Setting the mean nearest-neighbour distance of NaAu2 (cubic Laves) through the biaxial strain in the (001) plane

The question is at which biaxial strain in the (001) plane the mean nearest-neighbour distance of NaAu2 (cubic Laves) reaches 2.941 Å, within 0.002 Å. It is answered by calculations with PET-MAD-S 1.6 in UPET. At settings other than -1.5, -1, -0.5 and 0 %, no runs could be done.

The search begins at -1.5 %, where the result is 2.901 Å. It is known that stretching a crystal usually moves its atoms apart. With the current value too low, the search therefore moves to -1 %, where the result is 2.915 Å. Drawing a straight line through the two most recent results gives an estimate of about -0.07 %. At the nearest available setting, 0 %, the value is 2.942 Å. Since this value satisfies the tolerance, the search terminates after three runs.

The runs described above are listed below in the order in which they were carried out.

| strain (%) | mean nearest-neighbour distance (Å) |
|---|---|
| -1.5 | 2.901 |
| -1 | 2.915 |
| 0 | 2.942 |